## Hunting for a particular formation energy among crystals that contain tungsten

Among 14 crystals that contain tungsten, is there one whose formation energy comes to -1.53 eV/atom, within 0.07 eV/atom? The formation energy of each candidate is worked out in turn, using PBEsol in VASP. The mean nearest-neighbour distance of every candidate is known from earlier calculations and is listed here.

| candidate | structure | mean nearest-neighbour distance (Å) |
|---|---|---|
| TiCo4W | Pmma | 2.427 |
| TaWGe4 | P4/mmm | 2.712 |
| W2C | Pnnm | 2.106 |
| ZrWC | Pm | 2.363 |
| Ti4IrW3Si8 | Pm | 2.484 |
| WS3 | P6/mmm | 2.323 |
| NiPt2W | P4/mmm | 2.700 |
| HfNbW4C6 | P3m1 | 2.183 |
| WTeO6 | P4cc | 1.874 |
| ZrHfW2O8 | P2/m | 2.002 |
| NbW2Mo2Si10 | Fmmm | 2.608 |
| WN | C2/m | 2.069 |
| WMo4 | R-3m | 2.681 |
| Ru3W2 | I4/mmm | 2.676 |

Looking at earlier results for crystals that contain tungsten, a larger mean nearest-neighbour distance generally comes with a higher formation energy. This trend, limited to crystals that contain tungsten, shapes the search.

We start with WN, which gives -0.28 eV/atom. The last result is too high. Going to a smaller mean nearest-neighbour distance means WTeO6, with 1.874 Å, and its result is -1.53 eV/atom. That settles it: this is the crystal that meets the target of -1.53 eV/atom.